The aim is to find the biaxial strain in the (010) plane that brings the volume per atom of W2GeSnO10 (Pm) to 18.45 Å³, with a tolerance of 0.04 Å³. Runs were done with PBE in VASP. Apart from -0.8, 0, +0.8 and +1.6 %, no settings are accessible to the runs.

A first calculation was made at 0 %, giving 18.14 Å³.

The value so far is too low. Since stretching a crystal usually gives it more volume, the next run uses +1.6 %, which gives 18.74 Å³.

From a straight line through the two most recent results, the target should be met near +0.83 %. The run was made at +0.8 %, the nearest possible setting, giving 18.44 Å³.

With this, the tolerance is satisfied and the search was stopped.